**Crystals of four elements: screening by effective hole mass**

The question considered here is which of 9 crystals of four elements has an effective hole mass of 1.16 mₑ, within 0.04 mₑ. The effective hole mass is calculated for one candidate at a time with PBE in SIESTA 5.4.2. For each of the candidates, the minimum direct gap is already known from previous calculations and is shown below.

```
candidate           minimum direct gap (eV)
Mg2Cd2HgS5 (P3m1)                      0.88
Y2Sc3Al2N7 (Imm2)                      0.72
YSc6InN8 (C2/m)                        0.41
Mg3CdHg2Te6 (Pm)                       0.81
Sr2TiSnO6 (Fm-3m)                      2.94
AlGa3In2N6 (Pm)                        0.67
Sc3AlGaN5 (R3m)                        1.56
Sr2ZrHfO6 (I4/m)                       3.80
MgZn5Hg2Te8 (P3m1)                     0.46
```

Among crystals of four elements, a larger minimum direct gap has generally gone together with a larger effective hole mass in earlier results, and the search makes use of this.

1. Starting with Y2Sc3Al2N7, one obtains an effective hole mass of 0.38 mₑ.
2. As the result falls short of the target, the next candidate should have a larger minimum direct gap. Sc3AlGaN5, with 1.56 eV, gives 0.65 mₑ.
3. On a linear estimate from the two most recent results, the target corresponds to a minimum direct gap near 3.15 eV. The closest remaining candidate is Sr2TiSnO6, at 2.94 eV. Its result is 1.16 mₑ.

Its value lies within the tolerance, and this crystal is accordingly the one that was sought. The search required three runs.